# The strain along [010] under uniaxial stress at which MgSiN2 (Pna2_1) reaches a target minimum direct gap

We ask at which strain along [010] under uniaxial stress the minimum direct gap of MgSiN2 (Pna2_1) reaches 4.656 eV, within 0.005 eV. We answer this with PBE+D3(BJ) calculations in VASP. Calculations are available only at -1.2, 0, +1.2 and +2.4 %.

The initial setting is 0 %. It yields 4.642 eV. The first value is too low. To learn which way to move, we run at +1.2 %. This gives 4.604 eV. The step moved the value away from the target. A run at -1.2 %, on the opposite side, returns 4.655 eV. It matches 4.656 eV within the tolerance. The search ends after three runs.